Setting the transverse strain of CoBiS3 (P4mm) by varying the strain along [001] under uniaxial stress

Which strain along [001] under uniaxial stress gives CoBiS3 (P4mm) a transverse strain of 0.93 %, allowing 0.09 %? The answer comes from calculations with PBEsol, run in VASP. Runs can only be done at -2, -1, +1 and +2 %. Nothing in between is available.

At +1 %, the first calculation yields -0.44 %. The value so far is too low. Since a crystal that is stretched in one direction usually shrinks across it, the next run moves to -2 %, which gives 0.96 %. The target of 0.93 % is met within the tolerance, and the search finishes after two runs.